Tuning the volume per atom of CrInFeCu (P4mm) by pressure

For CrInFeCu (P4mm), we seek the pressure at which the volume per atom equals 13.97 Å³ within 0.05 Å³, using PBEsol calculations in VASP 6.6.1. For reference, the available settings are 0, 2, 4 and 8 GPa, and no others.

The first run, at 0 GPa, gives 14.05 Å³.
It is known that pressure lowers the volume per atom. With the current value too high, the next setting to try is 2 GPa, which yields 13.82 Å³.
No setting meets the target of 13.97 Å³. The neighbouring settings 0 GPa and 2 GPa give results on either side of it, and both fall outside the tolerance. Of these, 0 GPa comes closest at 14.05 Å³. Interpolating linearly, the target would be reached at about 0.7 GPa.